Among 16 crystals that contain tin, the aim was to find one with a band gap of 0.800 eV, within 0.100 eV. Each candidate was calculated separately with SCAN in VASP 6.6.1. For the geometry, structures that had previously been relaxed with PBE were used.

The following table lists the candidates with their mean atomic mass, which did not need to be calculated.

<table>
<tr><th>candidate</th><th>structure</th><th>mean atomic mass (u)</th></tr>
<tr><td>Zn4Si2GeSnN8</td><td>P1</td><td>38.82</td></tr>
<tr><td>CaZr2SnS6</td><td>P4/mmm</td><td>53.36</td></tr>
<tr><td>LiAgSnSb2</td><td>P-4m2</td><td>95.41</td></tr>
<tr><td>TiSnO4</td><td>Cmmm</td><td>38.43</td></tr>
<tr><td>SnBrCl</td><td>P4/nmm</td><td>78.02</td></tr>
<tr><td>Si16Ge2SnPb</td><td>Pm</td><td>46.03</td></tr>
<tr><td>CdSnTeS</td><td>R3m</td><td>97.69</td></tr>
<tr><td>Li2ZnSnS4</td><td>I-4</td><td>40.78</td></tr>
<tr><td>InNi2Sn</td><td>Heusler</td><td>87.73</td></tr>
<tr><td>PbSnS2</td><td>R-3m</td><td>97.51</td></tr>
<tr><td>GeSnPb2</td><td>R3m</td><td>151.44</td></tr>
<tr><td>SiGe2SnO8</td><td>Pmmm</td><td>35.00</td></tr>
<tr><td>ZrNbSnS6</td><td>P3m1</td><td>55.02</td></tr>
<tr><td>Ge2Sn5C3</td><td>P3m1</td><td>77.48</td></tr>
<tr><td>GeSnO4</td><td>P2/c</td><td>42.56</td></tr>
<tr><td>SrMg2Sn2S5</td><td>I4/mmm</td><td>53.40</td></tr>
</table>

The choice was guided by earlier results for crystals that contain tin, in which a higher mean atomic mass was mostly found together with a smaller band gap.

The first candidate was Ge2Sn5C3, with a calculated band gap of 0.000 eV. Since the result was below the target, I moved to a lower mean atomic mass and took SrMg2Sn2S5 (53.40 u). This gave 0.369 eV. This was too low, so a crystal with a lower mean atomic mass was chosen next: Li2ZnSnS4, whose mean atomic mass was 40.78 u. It gave 2.518 eV. A linear estimate from the last two results placed the target at a mean atomic mass of about 50.87 u. The nearest candidate left was CaZr2SnS6 (53.36 u), which gave 0.783 eV. This matched the target of 0.800 eV, and the search was stopped.